**Searching crystals of three elements for a target maximum zone-centre phonon frequency without LO shift**

This part of the data set looks for a crystal among 11 crystals of three elements whose maximum zone-centre phonon frequency without LO shift is 781.0 cm⁻¹, to within 20.0 cm⁻¹. Candidates are calculated one after the other with MACE-MPA-0 in MACE.

Earlier calculations give the volume per atom of each candidate, and these values are listed in the following table.

```
candidate  structure  volume per atom (Å³)
La3YN          Pm-3m                  28.6
TaAl5Rh4      P4/mmm                  14.1
HfV3O8          C2/m                  11.0
TiAlRh2       P4/mmm                  14.2
Ba2MgO3        P-3m1                  17.5
NiCu2Sn         Cmcm                  13.8
MoSiAs        P4/nmm                  15.5
MgSnPb          Fmmm                  26.9
HfTa3C4        Pm-3m                  11.5
NaCu3O2         R-3m                  14.8
In2BN3          P3m1                  12.5
```

For crystals of three elements, earlier results show that the volume per atom and the maximum zone-centre phonon frequency without LO shift mostly move in opposite directions, with a larger volume per atom usually meaning a lower maximum zone-centre phonon frequency without LO shift. This pattern guided which candidates were tried.

For MoSiAs, the first crystal tried, the result is 349.0 cm⁻¹. Since the value lies below the target, the search moves to a smaller volume per atom and takes HfTa3C4 (11.5 Å³), which yields 624.2 cm⁻¹. That result is too low, so the next candidate is a crystal with a smaller volume per atom: HfV3O8, whose volume per atom is 11.0 Å³. It gives 770.0 cm⁻¹. That result matches the target of 781.0 cm⁻¹, so this crystal is the one that was sought.